For SiGe3O8 (C2/m), I determine with PBEsol calculations in the unnamed code the share of Ge replaced by Sn at which the bulk modulus comes to 232.13 GPa within 2.00 GPa. Only the settings 0, 33.3, 66.7 and 100 % could be computed, so the answer has to be chosen from among them.

The initial run at 100 % gives a value of 206.02 GPa. I began at an extreme of the setting range and obtained a value below the target. That left settings on one side only, and I continued with 33.3 %, which yielded 232.43 GPa. The result agrees with 232.13 GPa within the tolerance, which concluded the search. In total I made two runs. I estimate by interpolation between the runs that 232.13 GPa exactly is reached at about 34.1 %.